**Adjusting share of Al replaced by Ga to reach a set volume per atom for AlBN2 (P3m1)**

Runs with PBEsol in VASP 6.6.1 are used to locate the share of Al replaced by Ga at which the volume per atom of AlBN2 (P3m1) equals 8.209 Å³, within 0.020 Å³. Only the following settings are open for runs: 0, 33.3, 66.7 and 100 %.

At 33.3 % the first run gives 8.316 Å³. Result too high, direction unknown from one point. Run at 66.7 % gives 8.429 Å³.

A linear estimate gives about 2 %. Run at 0 %, nearest possible: 8.211 Å³. The target was 8.209 Å³, and this result is within tolerance. Done.